The search seeks, among 14 crystals that contain arsenic, one with a formation energy of -1.9087 eV/atom to within 0.0700 eV/atom, calculating each candidate in turn with SevenNet-0+D3(BJ) in SevenNet 0.13.0.

For each candidate, the volume per atom from earlier calculations is as follows.

| candidate | structure | volume per atom (Å³) |
|---|---|---|
| Ga3AsP2O12 | C2 | 13.27 |
| AlIn6As6P | Cm | 27.01 |
| Al2SbAs | Pmm2 | 25.63 |
| SrZnAsF | P4/nmm | 18.77 |
| Al2InAs2P | Cm | 23.46 |
| Al2BiAs | P-4m2 | 26.74 |
| Ga3InAs4 | Cc | 24.22 |
| Ga5As3P2 | R3m | 21.71 |
| GaAlAs2 | R3m | 22.82 |
| Al5Sb4As | Imm2 | 27.67 |
| Al2AsNO8 | P222 | 14.53 |
| Al2AsP | R3m | 21.48 |
| Ga2In2SbAs3 | R3m | 27.06 |
| Al4SbAs3 | Cm | 24.09 |

The choice is guided by earlier results for crystals that contain arsenic, in which the formation energy is mostly higher where the volume per atom is larger. Starting with AlIn6As6P, the result is -0.2078 eV/atom. Too high, so the search turns to a smaller volume per atom, choosing Al2AsNO8 (14.53 Å³), which gives -1.2962 eV/atom. To lower the result, Ga3AsP2O12, with a smaller volume per atom of 13.27 Å³, is calculated next: -1.9672 eV/atom. It is thus the crystal sought, found after three runs.